Among 12 crystals that contain germanium, which one reaches a shear modulus of 19.4 GPa, within 2.0 GPa? Candidates are calculated one by one with MACE-MPA-0+D3(BJ) in MACE.

For each candidate, the volume per atom is available from earlier calculations:

| candidate | structure | volume per atom (Å³) |
|---|---|---|
| MgGeN2 | R3m | 12.2 |
| Zn2Cd2GeSnO8 | Pmm2 | 12.5 |
| InGeTe3 | R-3 | 30.4 |
| Mg3ZnSiGeO8 | P3m1 | 10.9 |
| Ge2SnN4 | P2_1/m | 13.8 |
| Sc2SiGeO7 | Cm | 12.1 |
| ZrHfGe2O8 | I-4 | 10.5 |
| Zn4Si3GeAs8 | P-4 | 21.8 |
| HfGeO4 | P2_1/m | 11.2 |
| MgGeN2 | P3m1 | 12.2 |
| ZnCdGeO4 | Pmma | 12.0 |
| YScSiGeO7 | P1 | 12.8 |

Going by earlier results for crystals that contain germanium, those with a larger volume per atom mostly have a lower shear modulus. This guides which one to try.

A first run on ZrHfGe2O8 yields 94.5 GPa.

Since the result is above the target, I picked InGeTe3, with a larger volume per atom of 30.4 Å³, and got 14.2 GPa.

Too low. Moving to a smaller volume per atom, the next candidate is Zn4Si3GeAs8 at 21.8 Å³, giving 29.9 GPa.

Unfortunately the search came up empty. What I have so far, combined with the rule used to pick candidates, says the wanted volume per atom lies between 21.8 Å³ and 30.4 Å³. None of the untried candidates falls in that range. Closest was InGeTe3, at 14.2 GPa.